# Finding a target maximum zone-centre phonon frequency without LO shift among crystals of space group Pm

Using PBE in VASP, we calculate the maximum zone-centre phonon frequency without LO shift of 11 crystals of space group Pm one at a time until one reaches 410 cm⁻¹, within 20 cm⁻¹.

The next table collects the volume per atom for each candidate, as found in earlier calculations.

```
candidate   volume per atom (Å³)
Al2AsP                    22.143
Al3InAs2P2                23.466
Mg2ZnCdS4                 23.047
Si5Sn3                    25.721
Mg2ZnCdO4                 13.362
Al7InN8                   11.245
Ga3InSb4                  31.588
ScAl7N8                   11.100
Ga2BAsN4                  10.624
Al3GaP2N2                 15.207
Zn2Cd2SeS3                23.904
```

Earlier results on crystals of space group Pm point to a trend: where the volume per atom is larger, the maximum zone-centre phonon frequency without LO shift is mostly lower. This trend guides the choice.

We start with Al3InAs2P2, whose maximum zone-centre phonon frequency without LO shift comes out at 387 cm⁻¹.

The result falls short, so we pick Mg2ZnCdS4, whose volume per atom is smaller at 23.047 Å³. We obtain 347 cm⁻¹.

Contrary to the rule of thumb, Mg2ZnCdS4 takes us further from the target. Clearly, the volume per atom is not all that counts. Since the value lies below the target, we move to a smaller volume per atom and take Al2AsP, at 22.143 Å³. It yields 420 cm⁻¹.

So this is the crystal we want. The search takes three runs in total.